## What pressure gives TaMo3N4 (R-3m) the lattice parameter c we want?

The aim is to find the pressure that gives TaMo3N4 (R-3m) a lattice parameter c of 30.037 Å, within 0.020 Å. This is worked out with a series of calculations using r2SCAN in VASP 6.6.1. Runs are possible at 0, 3, 6 and 12 GPa, and at no other settings.

We start at 0 GPa and get 30.154 Å. The value so far is too high. Since pressure usually shortens the lattice parameters, the next setting to try is 3 GPa, which gives 30.038 Å. That is close enough, and the search ends.